At what pressure does the density of Sr2HfTiO6 (P4/mmm) reach 6.55 g/cm³, within 0.02 g/cm³? We answer this with PBEsol calculations in VASP 6.6.1. Keep the available settings in mind. They are 0, 3, 6 and 12 GPa, and nothing in between.

At 0 GPa, the first run gives 6.44 g/cm³.

The last value was too low. Since pressure raises the density, the right move is toward 3 GPa. The result there is 6.54 g/cm³. That falls within the tolerance. We are done after two runs.